Calculations with GPAW, using r2SCAN, are performed candidate by candidate in order to find which of 14 point defects in crystals that contain germanium has a defect formation energy of 1.8 eV, within 0.1 eV.

Earlier calculations give the outward shift of the neighbours of each candidate, as listed in the table below.

| candidate | crystal structure | defect | mean outward shift of neighbours (Å) |
|---|---|---|---|
| GeTe | R3m | Te-on-Ge antisite, cell of 32 atoms | 0.1 |
| Si2GeSnO8 | Immm | O vacancy (next to 1 Ge, 1 Si and 1 Sn), cell of 35 atoms | -0.1 |
| Si7Ge3 | C2 | Ge-on-Si antisite (site 3 of 4), cell of 30 atoms | 0.0 |
| NbGe3 | Pm-3n | Ge-on-Nb antisite, cell of 32 atoms | 0.1 |
| Li2AuGe | F-43m | Au vacancy, cell of 31 atoms | -0.1 |
| WMo3Si4Ge4 | P4mm | Ge vacancy (next to 5 Ge, 4 Mo and 1 W), cell of 23 atoms | -0.1 |
| Ge4Te3S | Pm | Ge vacancy (site 3 of 4), cell of 31 atoms | 0.0 |
| Li2Ga2SiGe | P-4m2 | Ga-on-Si antisite, cell of 24 atoms | 0.0 |
| SiGeSn2O8 | I-4 | O vacancy (next to 1 Ge), cell of 23 atoms | -0.3 |
| Si13Ge3 | R3m | Si-on-Ge antisite (site 3 of 3), cell of 32 atoms | 0.0 |
| Ge | diamond | Ge vacancy, cell of 31 atoms | -0.2 |
| Si5Ge3 | Cmm2 | Si vacancy (site 3 of 3), cell of 31 atoms | -0.2 |
| SiGe | I-4m2 | Ge vacancy (next to 4 Ge), cell of 29 atoms | -0.3 |
| Ge3C | R3m | Ge-on-C antisite, cell of 28 atoms | 0.3 |

Which candidate to try is decided with reference to point defects in crystals that contain germanium, for which earlier work shows that a larger outward shift of the neighbours is mostly accompanied by a lower defect formation energy.

First in line is the Ge vacancy in Ge4Te3S, with a calculated defect formation energy of 0.4 eV.

The value lies below the target, and the Au vacancy in Li2AuGe, whose outward shift of the neighbours of -0.1 Å is smaller, is tried next. The result is 1.9 eV.

As the value lies within the tolerance of the target, this crystal is the one sought, found after two runs.